Sought is the one among 14 crystals of space group Imm2 whose minimum direct gap equals 0.5 eV within 0.1 eV. Each candidate is calculated in turn with r2SCAN using GPAW.

Known values of volume per atom, from earlier calculations, are collected in the table below for all candidates.

| candidate | volume per atom (Å³) |
|---|---|
| BaGe6N8 | 13.9 |
| GaIn2As3 | 26.4 |
| Sn2SeS3 | 24.5 |
| Ga3AsP2 | 21.3 |
| AlIn2N3 | 13.6 |
| SiGe3 | 22.1 |
| Si5Ge | 20.6 |
| ScAlInN3 | 10.8 |
| ZrSi2Ge2C | 19.4 |
| YScAlN3 | 11.6 |
| B3Sb2As | 16.5 |
| Ga3In2Sb5 | 31.1 |
| ZrHfTiO6 | 10.3 |
| CsRbPdBr5F | 32.1 |

Since earlier results for crystals of space group Imm2 show a smaller minimum direct gap mostly where the volume per atom is larger, the candidates are chosen with this in mind.

The search begins with ZrHfTiO6, which gives 2.1 eV.

Too high. Moving to a larger volume per atom, the next choice is SiGe3 (22.1 Å³), which yields 0.4 eV.

The target of 0.5 eV is met within the tolerance by this crystal, and no further candidates are needed.